## Target density for CdCoSb2S2 (Pm): a search over the biaxial strain in the (001) plane

This section describes how I searched for the biaxial strain in the (001) plane at which the density of CdCoSb2S2 (Pm) equals 6.616 g/cm³ within 0.010 g/cm³, with calculations at the LDA level in CP2K 2026.2. Only -3, -2, -1 and 0 % can be used as settings.

At -2 %, the first calculation yields 6.778 g/cm³. The value so far is too high. Since stretching a crystal usually lowers its density, I moved to -1 %, which gave 6.698 g/cm³.

A linear estimate from the last two points gives about 0.0 %, so I chose the nearest available setting, 0 %. This yields 6.619 g/cm³. This falls within the tolerance, which ends the search after three runs.

All runs discussed above are listed in the table that follows, from first to last.

| strain (%) | density (g/cm³) |
|---|---|
| -2 | 6.778 |
| -1 | 6.698 |
| 0 | 6.619 |